The question is which thickness of a film with (100) faces gives TaWSi4 (C2/m) a density of states near the Fermi level of 0.505 states/eV per atom, allowing a deviation of 0.009 states/eV per atom. I answer it with CP2K 2026.2, at the PBE level. Before these calculations I relaxed the crystal structures with a different method, PBEsol. The available settings are limited to 4, 8, 12 and 16 Å. No other settings can be run.

A first calculation at 8 Å yields 0.527 states/eV per atom. That is too high, and one run does not show which way to go, so I make a second run at 12 Å. It gives 0.504 states/eV per atom. This result lies close enough to 0.505 states/eV per atom, and the search ends after two runs.